At which biaxial strain in the (001) plane does the band gap of BaSrZr2O6 (Amm2) reach 2.79 eV, within 0.02 eV? I answer this with PBEsol calculations in GPAW 26.7.0. Only the following settings can be used for a run: 0, +1.2, +2.4 and +3.6 %.

The first run, at 0 %, gives 3.22 eV.
Because the first run, at the end of the range, gave a value that was too high, I could only move in one direction. I chose +1.2 % and obtained 3.11 eV.
The last step went the right way but not far enough, so I run further on at +2.4 %. It gives 2.95 eV.
The straight line through the last two results crosses the target at about +3.6 %. At the nearest setting, +3.6 %, I get 2.80 eV.
This result is close enough to the target of 2.79 eV, and I end the search after four runs.